NiS (NiAs type): setting the minimum optical phonon frequency with the biaxial strain in the (0001) plane

We want to find the biaxial strain in the (0001) plane at which NiS (NiAs type) has a minimum optical phonon frequency of 112.2 cm⁻¹, give or take 4.0 cm⁻¹. To find it, we run PBEsol calculations in VASP 6.6.1. The available settings are limited to -2.4, -1.2, 0, +1.2 and +2.4 %.

We start at 0 % and get 94.4 cm⁻¹.

That is too low, and a single run doesn't tell us which way to go, so a second run is made at -1.2 %. It gives 112.2 cm⁻¹. This lies within the tolerance around the target of 112.2 cm⁻¹, and the search stops after two runs.